Calculations in VASP with PBEsol are used here. They should find the strain along [001] under uniaxial stress at which CuAu3Sn4 (P2/m) reaches a volume per atom of 21.39 Å³, within 0.01 Å³. Only a limited set of settings is available. It consists of -3, -2, -1 and 0 %.

We start at 0 %. The result is 21.50 Å³. Our value is too high. Because stretching a crystal usually gives it more volume, the search moves toward -2 %. That run gives 21.39 Å³. It meets the tolerance. In total the search took two runs.